The band gap of BaZrO3 (cubic perovskite) depends on the uniaxial strain along z. We look for the uniaxial strain along z that gives 3.15 eV, within 0.01 eV. For this we run PBE calculations in the unnamed plane-wave code. The calculations can be done only at 0, +0.6, +1.2, +1.8, +2.4 and +3 %.

The first run is at 0 %. It gives 3.18 eV. The first run used the setting at one end of the range, and its result was too high. Only settings on one side of it are left. The next run uses +0.6 %. It gives 3.15 eV. This value is close enough to the target. No further runs are needed.